# Finding the share of Mo replaced by W that gives MoSn2 (P6_222) the wanted lattice parameter a

This search looks for the share of Mo replaced by W that gives MoSn2 (P6_222) a lattice parameter a of 5.211 Å, within 0.001 Å. All runs use r2SCAN in the unnamed plane-wave code. Only a fixed set of settings is available for runs, namely 0, 33.3, 66.7 and 100 %.

We start at 33.3 % and get 5.207 Å.

That falls short of the target. To see which way to go we need a second run, at 0 %, and it gives 5.211 Å.

That lands within the tolerance, so we are done after two runs.